### A target effective electron mass among crystals that contain aluminium

The question is which of 9 crystals that contain aluminium has an effective electron mass of 0.26 mₑ, within 0.01 mₑ. I calculated the effective electron mass with PBEsol in VASP 6.6.1, one candidate at a time. For each candidate, the minimum direct gap is already available from earlier calculations:

```json
[
  {"candidate": "ScAl2Ga3N6 (P-4m2)", "minimum direct gap (eV)": 2.48},
  {"candidate": "Al2InSbP2 (I-4m2)", "minimum direct gap (eV)": 0.87},
  {"candidate": "Al3GaSbAs3 (Pmm2)", "minimum direct gap (eV)": 0.79},
  {"candidate": "AlGa2In2N5 (R-3m)", "minimum direct gap (eV)": 1.29},
  {"candidate": "AlH3 (R-3c)", "minimum direct gap (eV)": 2.54},
  {"candidate": "AlCd2AuTe4 (I-42m)", "minimum direct gap (eV)": 0.39},
  {"candidate": "AlInCdO4 (R3m)", "minimum direct gap (eV)": 1.09},
  {"candidate": "Sc3Al2GaN6 (Amm2)", "minimum direct gap (eV)": 1.73},
  {"candidate": "Al5Sb3Te3 (Pmm2)", "minimum direct gap (eV)": 0.81}
]
```

The earlier results for crystals that contain aluminium point to a trend: a larger minimum direct gap mostly goes along with a larger effective electron mass. That's what guides the choice here. First up: Al2InSbP2, with an effective electron mass of 0.19 mₑ. Since the result is below the target, I picked a crystal with a larger minimum direct gap, AlGa2In2N5 with 1.29 eV, and got 0.26 mₑ. It's within the tolerance, so this is the one. Total: two runs.